## Choosing the biaxial strain in the (11-20) plane that gives ZnCd2Se3 (P3m1) a wanted minimum direct gap

This search concerns ZnCd2Se3 (P3m1) and its minimum direct gap. The target is 1.370 eV, with a tolerance of 0.008 eV. The setting to vary is the biaxial strain in the (11-20) plane, and the runs use HSE06@PBE in GPAW. The crystal structures had been relaxed beforehand with a different method, PBEsol. Calculations are available only at -1.5, -0.75, 0, +0.75 and +1.5 %.

The search starts at 0 %. The result is 1.517 eV.

This value is too high. One run does not show which way to go. A second run is therefore made at +1.5 %. It gives 1.366 eV.

The result falls inside the tolerance. The search is complete.